**Reaching a chosen volume per atom in Ti2SiPb3O9 (P4/mmm) by adjusting pressure**

The question here concerns Ti2SiPb3O9 (P4/mmm): what pressure brings its volume per atom to 11.59 Å³, give or take 0.03 Å³? Calculations with PET-OMat-S, carried out in UPET 0.3.1, provide the answer. For this question we are restricted to runs at 0, 2.5, 5, 7.5 and 10 GPa.

Starting at 0 GPa, we obtain 11.90 Å³. The result up to this point is too high. It is known that pressure lowers the volume per atom, so the setting has to be shifted accordingly, and with 5 GPa the calculation gives 11.58 Å³. Since this is within the tolerance, no further runs are needed, and the search ends after two runs.